### Minimum direct gap among crystals that contain fluorine

Which of 10 crystals that contain fluorine has a minimum direct gap of 6.229 eV, within 0.200 eV? The minimum direct gap is calculated with LDA in Quantum ESPRESSO, one candidate at a time. Before these calculations, all structures had been relaxed with PBE+D3(BJ). Each candidate's mean atomic mass is known beforehand and is given here.

| candidate | structure | mean atomic mass (u) |
|---|---|---|
| HfF4 | P2/c | 51 |
| CdPtF6 | R-3m | 53 |
| TaAsF8 | Cmmm | 41 |
| MoAsF | R3m | 63 |
| AsF5 | I4/m | 28 |
| HfTiF8 | P2 | 38 |
| KYI2F2 | R3m | 70 |
| H6CNF | R3m | 6 |
| HfI2F2 | Cmmm | 94 |
| SiGeN2F2 | Cmmm | 28 |

Earlier results for crystals that contain fluorine show that those with a higher mean atomic mass mostly have a smaller minimum direct gap. This trend guides the choice of candidates. A first calculation for HfI2F2 gives 1.457 eV. Being below the target, this calls for a lower mean atomic mass. HfTiF8, at 38 u, gives 4.597 eV. A straight line through the last two results puts the target at a mean atomic mass of about 9 u. Of the remaining candidates, H6CNF comes nearest (6 u) and gives 6.357 eV. With a result inside the tolerance, this is the crystal sought, found after three runs.